Calculations with PBE, run in VASP 6.6.1, are used to find the biaxial strain in the (100) plane that gives AlGaInSb3 (Imm2) a volume per atom of 32.63 Å³ within 0.09 Å³. Runs may be made at -2, -1, 0, +1 and +2 %. No other settings are possible.

The search begins at 0 %, with a result of 32.20 Å³. The value obtained is too low. Physically, stretching a crystal usually gives it more volume. The search accordingly proceeds to +1 %, with a result of 32.63 Å³. The target is 32.63 Å³, and this result falls within the tolerance. The search ends after two runs.